Among 11 crystals that contain aluminium, I wanted to find one with a transverse speed of sound of 2.24 km/s, allowing 0.07 km/s. Rather than calculating all of them, I computed the transverse speed of sound with SevenNet-0 in SevenNet 0.13.0 for one candidate after another.

I begin with the mean nearest-neighbour distance of the candidates, known from earlier calculations and given in the table below.

| candidate | structure | mean nearest-neighbour distance (Å) |
|---|---|---|
| Al3InP4 | P-43m | 2.41 |
| ZnAl4CdO8 | F-43m | 1.96 |
| AlIn2AsP2 | P3m1 | 2.49 |
| AlInS3 | R3c | 2.44 |
| Li3AlGa2S6 | C2/m | 2.49 |
| Al3P2N | P3m1 | 2.13 |
| Al2Ga5Sb4P3 | R3m | 2.49 |
| AlB2BiO6 | C2 | 1.49 |
| ScTiAl2O6 | R3 | 1.93 |
| Al7Sb2P5 | R3m | 2.40 |
| LaAl3Hg | I4mm | 2.79 |

To choose among the candidates, I rely on a trend seen in earlier results for crystals that contain aluminium: where the mean nearest-neighbour distance is larger, the transverse speed of sound is mostly lower. The first candidate is ScTiAl2O6, with a transverse speed of sound of 4.47 km/s. This is too high, so I turned to a crystal with a larger mean nearest-neighbour distance: LaAl3Hg, whose mean nearest-neighbour distance is 2.79 Å. It gives 1.42 km/s. This is too low, so I turned to a crystal with a smaller mean nearest-neighbour distance: AlIn2AsP2, whose mean nearest-neighbour distance is 2.49 Å. It gives 2.27 km/s. That matches the target of 2.24 km/s, and the search among the crystals is complete.